A target maximum zone-centre phonon frequency without LO shift: choosing among crystals of two elements

Suppose we need a maximum zone-centre phonon frequency without LO shift of 219.5 cm⁻¹, within 20.0 cm⁻¹, and have 10 crystals of two elements to choose from. Using PET-MAD-S 1.6 in UPET, we calculate the maximum zone-centre phonon frequency without LO shift of one candidate after another.

Earlier calculations give the volume per atom of each candidate:

| candidate | structure | volume per atom (Å³) |
|---|---|---|
| Nb2W3 | Fmmm | 16.7 |
| NaBi | P4/mmm | 28.3 |
| RbH | rock salt | 26.7 |
| SnSb7 | R-3 | 30.3 |
| CdTe | wurtzite | 35.2 |
| Al7Tl | R-3m | 18.0 |
| CuO | zinc blende | 11.2 |
| Cu3W4 | P6/mmm | 13.9 |
| CuO | P4_2/mmc | 10.7 |
| PbC5 | P3m1 | 9.8 |

For crystals of two elements, earlier results suggest that the maximum zone-centre phonon frequency without LO shift is mostly lower when the volume per atom is larger. We let this guide the search.

1. The first candidate is PbC5, with a maximum zone-centre phonon frequency without LO shift of 1173.0 cm⁻¹.
2. This lies above the target. A crystal with a larger volume per atom comes next, namely SnSb7 (30.3 Å³), and the result is 126.9 cm⁻¹.
3. A straight line through the last two results puts the target at a volume per atom of about 28.5 Å³. Of the crystals left, NaBi (28.3 Å³) comes nearest, and it gives 165.5 cm⁻¹.
4. Draw a straight line through the last two results: it reaches the target at a volume per atom of about 25.5 Å³. Among those left, RbH with 26.7 Å³ is nearest. Its result is 442.0 cm⁻¹.

After four runs, we stop. The results and the search rule point to a volume per atom between 26.7 Å³ and 28.3 Å³ for the wanted crystal. No candidate left untried has a value there. The nearest we found was 165.5 cm⁻¹, for NaBi.